Let's find the strain along [1-100] under uniaxial stress at which the volume per atom of Y5Si3C (P6_3/mcm) hits 22.109 Å³, within 0.020 Å³. We use MACE 0.3.16 with MACE-MPA-0 for each run. Keep in mind that runs are possible only at 0, +1.2, +2.4 and +3.6 %, and at no other setting.

At 0 %, our first calculation comes out at 21.966 Å³.

The value so far is too low. We know that stretching a crystal usually gives it more volume, so the next setting should be on the side this points to. That is +2.4 %, and it gives 22.251 Å³.

A straight line through the last two runs reaches the target at about +1.2 %. The nearest setting we can use is +1.2 %, and it gives 22.103 Å³.

That is within the tolerance of the target, so the search ends here.